Looking through crystals of space group Pmmm for the right maximum zone-centre phonon frequency without LO shift

To find which of 12 crystals of space group Pmmm has a maximum zone-centre phonon frequency without LO shift within 10.0 cm⁻¹ of 123.0 cm⁻¹, I calculated the candidates in turn with PET-OMAD-S, using UPET.

From earlier calculations, the volume per atom of each candidate is already known:

| candidate | volume per atom (Å³) |
|---|---|
| HfWSiC | 14.06 |
| CsSnI2Cl | 40.47 |
| Ta2ZnSn | 17.38 |
| Ti2Nb2CN3 | 10.13 |
| Na6GeTe | 37.38 |
| TiTaRe2 | 15.32 |
| Ti3NbSi2Ge2 | 15.19 |
| Tl2Pt10AsP | 16.16 |
| CsPbI2Cl | 42.07 |
| Ti2NbVSi4 | 14.17 |
| Al3CuPtRh | 15.90 |
| ZnGaCu | 15.46 |

For crystals of space group Pmmm, previous results suggest that a larger volume per atom tends to mean a lower maximum zone-centre phonon frequency without LO shift, and I picked candidates accordingly.

1. I began with Ti2NbVSi4 and found a maximum zone-centre phonon frequency without LO shift of 409.2 cm⁻¹.
2. That was too high. I tried Na6GeTe next, with a volume per atom of 37.38 Å³, which is larger, and found 243.8 cm⁻¹.
3. Too high. Next I took CsPbI2Cl, whose volume per atom is larger (42.07 Å³), and got 119.3 cm⁻¹.

So this one fits, and I did not need to look further.